**Memo: which of the crystals that contain antimony meets the wanted effective hole mass**

The question is which of 12 crystals that contain antimony has an effective hole mass of 1.724 mₑ, within 0.060 mₑ. I calculate the effective hole mass with PBEsol in VASP, one candidate at a time.

For each candidate, the band gap is known from earlier calculations:

| candidate | structure | band gap (eV) |
|---|---|---|
| AlGa2SbP2 | Imm2 | 0.69 |
| Al5SbAs2P2 | P1 | 1.14 |
| LaSc2SbO6 | R32 | 1.11 |
| Al8Sb3AsP4 | R3m | 0.49 |
| Al4Sb3As | Cm | 0.76 |
| Al7Ga2InSb6As4 | Pm | 0.30 |
| Pt4SbP7 | R3 | 0.68 |
| Al6SbAs5 | P31m | 1.30 |
| Al5Sb4As | I-4 | 1.14 |
| Ga2In2SbP3 | Fmm2 | 0.31 |
| Cs2NbW2SbO12 | C2/m | 2.93 |
| Al3GaSbAs3 | Pmm2 | 0.79 |

My choice follows a trend from earlier results for crystals that contain antimony: a larger band gap mostly means a larger effective hole mass.

Starting with Ga2In2SbP3, I obtain an effective hole mass of 0.084 mₑ. The value lies below the target, which points to a larger band gap. The next candidate is Al6SbAs5, with 1.30 eV, and it yields 0.263 mₑ. Below the target, so next comes Cs2NbW2SbO12, whose band gap is larger at 2.93 eV. It gives 1.743 mₑ. This crystal meets the criterion, so I stopped after three runs.